# Adjusting the biaxial strain in the (001) plane to set the maximum zone-centre phonon frequency without LO shift of KPH2SO3 (Cm)

For KPH2SO3 (Cm), we searched for the biaxial strain in the (001) plane yielding a maximum zone-centre phonon frequency without LO shift of 2399.33 cm⁻¹ within 10.00 cm⁻¹, with each run calculated at the PBEsol level in VASP 6.6.1. Runs can be carried out only at 0, +1, +2 and +3 %, with no intermediate settings.

The first run, at 0 %, gives 2271.31 cm⁻¹. With the first run placed at one end of the range of settings and its result too low, all remaining candidates lie on a single side. Among them, +1 % comes next, and it gives 2328.10 cm⁻¹. From a straight line through the last two points, the target should lie at roughly +2.3 %. The run at +2 %, the nearest setting available, yields 2396.42 cm⁻¹. With this result inside the tolerance, the search stops, having taken three runs in total.